Calculations with PBEsol in Quantum ESPRESSO 7.5 were used to find at which biaxial strain in the (111) plane the volume per atom of C (diamond) came to 5.560 Å³, within 0.010 Å³. Runs were possible only at -1, -0.5, 0, +0.5 and +1 %.

The first calculation was done at 0 % and gave 5.610 Å³. The value so far was too high. Since stretching a crystal usually gives it more volume, the next run used −1 %, which gave 5.505 Å³. A straight line through the last two runs reached the target at about −0.48 %. The nearest available setting was −0.5 %, which gave 5.557 Å³. That value was close enough to 5.560 Å³, and the search stopped there, having taken three runs.